Finding a target mean nearest-neighbour distance among crystals of two elements

In this exercise I search 12 crystals of two elements for a mean nearest-neighbour distance of 3.252 Å, within 0.040 Å, calculating one candidate at a time with r2SCAN in the unnamed code.

The mean atomic mass of each candidate is already known and listed below.

| candidate | mean atomic mass (u) |
|---|---|
| NiAs2 (Pa-3) | 70 |
| Ni3Se4 (C2/m) | 70 |
| In2Co (Fddd) | 96 |
| Se2C (C222_1) | 57 |
| AgSn2 (fluorite) | 115 |
| NbAl (P4/mmm) | 60 |
| LaB6 (Pm-3m) | 29 |
| Ni2Pt (I4/mmm) | 104 |
| Ta2O5 (I4/mmm) | 63 |
| Ti3N2 (R-3m) | 34 |
| AgSn3 (I4/mmm) | 116 |
| Al5Cu (C2/m) | 33 |

To pick candidates, I rely on what earlier results show for crystals of two elements: those with a higher mean atomic mass mostly have a larger mean nearest-neighbour distance.

1. I begin the search with Ta2O5 and obtain 1.906 Å.
2. Too low. The next candidate should have a higher mean atomic mass, so I pick AgSn3 (116 u), which gives 3.228 Å.

So this crystal is the one I wanted, and I stop here.